# Volume per atom of ZrTiO4 (I-4m2) as a function of biaxial strain in the (001) plane

This part of the data set records a search for the biaxial strain in the (001) plane that brings the volume per atom of ZrTiO4 (I-4m2) to 12.434 Å³, to within 0.010 Å³, using calculations with LDA in VASP 6.6.1. Runs can be carried out at -1, 0, +1 and +2 % and at no other settings.

Starting at 0 %, the value obtained is 12.511 Å³. The result up to here was too high. Given that stretching a crystal usually gives it more volume, the appropriate next setting was -1 %, and it gave 12.437 Å³. The result falls within the tolerance around the target 12.434 Å³, which ended the search after two runs.